We look for a product of resistivity and mean free path of 8.3 ×10⁻¹⁶ Ω m², within 0.3 ×10⁻¹⁶ Ω m², among 11 crystals of space group R3m. The product of resistivity and mean free path is calculated with r2SCAN in the unnamed code, one candidate at a time.

We already know the volume per atom of each candidate from earlier calculations:

| candidate | volume per atom (Å³) |
|---|---|
| TiVCN | 9.3 |
| TiNbCN | 10.4 |
| V2GaC | 11.8 |
| MoSiC2 | 11.6 |
| HfVMoC2 | 12.0 |
| WMoGe | 15.9 |
| GaMo2C | 13.1 |
| TiVMoC2 | 11.1 |
| Ti2AlN | 13.1 |
| TiTaCN | 10.4 |
| ZrTiCN | 11.2 |

To choose, we use what earlier results show for crystals of space group R3m. Those with a larger volume per atom mostly have a larger product of resistivity and mean free path as well. We begin with GaMo2C and get 11.2 ×10⁻¹⁶ Ω m². The result is too high. We move to a smaller volume per atom and take V2GaC (11.8 Å³). It gives 12.3 ×10⁻¹⁶ Ω m². The result for V2GaC moved away from the target. That goes against the rule of thumb. So the volume per atom is not all that counts. The search goes on. We are above the target. So we look for a smaller volume per atom. TiNbCN, at 10.4 Å³, gives 8.5 ×10⁻¹⁶ Ω m². This is the crystal we were looking for.